Among 13 single layers that contain sulfur, which one comes to an ionisation energy of 6.00 eV, within 0.08 eV? To find out, MS2 calculations are run in GPAW, one crystal at a time. Before these calculations, the structures had been relaxed with PBE. The band gap of each candidate is known from earlier calculations:

\begin{tabular}{lr}
\hline
candidate & band gap (eV) \\
\hline
WMoS4 & 1.721 \\
Ge4SeS3 & 1.640 \\
GeBiSbS4 & 1.124 \\
GeSnSe2S2 & 0.516 \\
Ge2SeS & 1.451 \\
HfS2 & 1.563 \\
HfSnS4 & 0.710 \\
Ge4Se3S & 1.322 \\
WMoSe2S2 & 1.581 \\
GeS & 1.876 \\
VReS4 & 1.160 \\
SiGeSe2S2 & 0.350 \\
Hf3TeS5 & 1.109 \\
\hline
\end{tabular}

Among single layers that contain sulfur, a larger band gap has mostly gone with a lower ionisation energy in earlier results. The search uses this to pick candidates. The first candidate is VReS4, with an ionisation energy of 5.77 eV. The result is too low. We move to a crystal with a smaller band gap, GeBiSbS4 (1.124 eV), which gives 6.01 eV. Since this lies within the tolerance, the search ends with this crystal.